This search looks among 12 crystals of space group P6_3/mmc for one whose shear modulus equals 73.81 GPa, within 4.00 GPa. Candidates are calculated one after the other with MACE-MPA-0 in MACE 0.3.16.

For each candidate, the mean nearest-neighbour distance is already known from previous calculations and is listed below.

```
candidate  mean nearest-neighbour distance (Å)
ZrAlNi2                                   2.52
Hf4AlN3                                   2.33
Hf3AlC2                                   2.38
GaRu3                                     2.66
AlInCu2O5                                 1.97
TiMo3N4                                   2.16
MgCu2Sn                                   2.56
Zr2InSi                                   2.74
VCoP2                                     2.28
RbF                                       2.74
ZrMoN2                                    2.21
Ti2AlB                                    2.36
```

The choice of candidates is guided by earlier results for crystals of space group P6_3/mmc: there, a larger mean nearest-neighbour distance mostly comes with a lower shear modulus.

The first crystal to be calculated is TiMo3N4, and the result is 177.51 GPa.

Because the value is too high, the search turns to GaRu3, which has a larger mean nearest-neighbour distance (2.66 Å). The calculation gives 71.21 GPa.

The search is complete after two runs, because this crystal matches the target within the tolerance.